**Reaching a target volume per atom in MgO (rock salt) by varying the biaxial strain in the (001) plane**

To find the biaxial strain in the (001) plane at which MgO (rock salt) has a volume per atom of 9.82 Å³, within 0.02 Å³, a series of PBEsol calculations was run in CP2K 2026.2. Only the settings -0.8, 0, +0.8 and +1.6 % were available for the runs.

The first run, at 0 %, gives 9.61 Å³. At this point the result is too low. It is known that stretching a crystal usually gives it more volume. This points the search toward +1.6 %, where the value is 9.83 Å³.

Since this falls within the tolerance, the search is finished. If one interpolates between the runs, 9.82 Å³ is obtained exactly at approximately +1.527 %.